### Picking one of the crystals of space group Cm that contain carbon by its formation energy

The question here is which of 8 crystals of space group Cm that contain carbon has a formation energy of 0.483 eV/atom, within 0.050 eV/atom. The formation energy is calculated with PBEsol in SIESTA, one candidate at a time.

For reference, these are the volumes per atom of the candidates, known from earlier calculations:

| candidate | volume per atom (Å³) |
|---|---|
| Ge7Sn3C2 | 21.7 |
| GeSn2C | 22.0 |
| TiNb5C5 | 11.8 |
| Ge3Sn5C2 | 23.2 |
| TaSi3Ge3C | 18.7 |
| Ge7Pb3C2 | 22.8 |
| Si7GeC6 | 12.0 |
| ZrHf5C3N3 | 11.9 |

Among crystals of space group Cm that contain carbon, a larger volume per atom has mostly gone with a higher formation energy in earlier results. That helped decide which candidate to try. I started with GeSn2C, which gave 0.580 eV/atom. The value is too high, so the next choice was Ge7Sn3C2, whose volume per atom is smaller at 21.7 Å³. It came out at 0.472 eV/atom. That matches the target of 0.483 eV/atom within the tolerance, so this is the crystal I was looking for. It took two runs to find it.